# Crystals that contain nickel: matching a target Young's modulus

Among 11 crystals that contain nickel, one with a Young's modulus of 158.74 GPa is sought. The tolerance is 3.00 GPa. Candidates are calculated one after the other with EAM in LAMMPS 22 Jul 2025. The volume per atom of every candidate is known from earlier calculations. It is listed below.

```
candidate    structure  volume per atom (Å³)
Co3Ni4Pt          P2/m                  11.3
CoNi2Pd            R3m                  12.2
Fe6Co5Ni          Pmmm                  11.4
Fe2NiAg           P3m1                  13.2
FeNiAu2         P4/mmm                  14.1
AlCoNiPt          Pmmm                  13.0
FeNi9Pt2          Cmmm                  11.2
NiCu2Ag           P2/m                  13.3
CoNiCu            P3m1                  11.3
Ni4Pd             C2/m                  11.8
Fe2Co3Ni6Pt         Pm                  11.2
```

Earlier results cover crystals that contain nickel. In them, a lower Young's modulus usually accompanies a larger volume per atom. That trend guides which candidate comes next.

1. First candidate: Fe6Co5Ni. The calculation gives 170.52 GPa.
2. The result is too high. Next comes Ni4Pd, with a larger volume per atom of 11.8 Å³. Its value is 165.19 GPa.
3. The last two results suggest, on a straight line, a volume per atom of about 12.3 Å³. The nearest candidate still open is CoNi2Pd (12.2 Å³). Its result is 160.22 GPa.

This is the crystal sought. The search is complete.